For Sn (I4_1/amd), we search for the pressure that gives a mean nearest-neighbour distance of 3.00 Å, within 0.01 Å, using PBE+D3(BJ) as implemented in CP2K 2026.2. We compute this quantity only at 0, 1.5, 3 and 4.5 GPa.

At 0 GPa, the calculation yields 3.05 Å.

So far the value is too high. The known trend that pressure usually brings the atoms closer together points toward 3 GPa, and the run there produces 3.00 Å. With this value inside the tolerance around the target of 3.00 Å, the search concludes.